Searching among crystals that contain arsenic for a target density

We have 11 crystals that contain arsenic and want one with a density of 3.14 g/cm³, give or take 0.10 g/cm³. The density is calculated with PBE+D3(BJ), using CP2K, for one crystal at a time.

The table below lists the mean atomic mass of each candidate, which is already known.

<table>
<tr><th>candidate</th><th>mean atomic mass (u)</th></tr>
<tr><td>GePbAs2 (P3m1)</td><td>107.42</td></tr>
<tr><td>AlB3As4 (Imm2)</td><td>44.89</td></tr>
<tr><td>Ga2In4Sb3As3 (Cm)</td><td>99.06</td></tr>
<tr><td>Al2In2SbAs2P (Pmm2)</td><td>73.27</td></tr>
<tr><td>LaAs2 (Cmce)</td><td>96.25</td></tr>
<tr><td>Ga2In4SbAs5 (C2)</td><td>91.26</td></tr>
<tr><td>AlGa3In2Sb2As4 (Cm)</td><td>84.08</td></tr>
<tr><td>Sb2As2Te3S3 (C2/m)</td><td>87.23</td></tr>
<tr><td>Al2AsP (Cm)</td><td>39.96</td></tr>
<tr><td>Al4AsP3 (Amm2)</td><td>34.47</td></tr>
<tr><td>Ga4As3P (I-42m)</td><td>66.83</td></tr>
</table>

For crystals that contain arsenic, earlier results give a useful rule: the mean atomic mass and the density mostly rise together, so a higher mean atomic mass points to a higher density. We let this guide the search. We start with Sb2As2Te3S3. Its density is 5.66 g/cm³. Since we are above the target, we move to a lower mean atomic mass. The candidate is Al4AsP3 (34.47 u), and it gives 2.74 g/cm³. From the last two results, a straight line suggests a mean atomic mass of roughly 41.70 u. Among the candidates still open, Al2AsP is closest with 39.96 u. It gives 3.09 g/cm³. This result agrees with 3.14 g/cm³ within the tolerance, and the search ends with this crystal after three runs.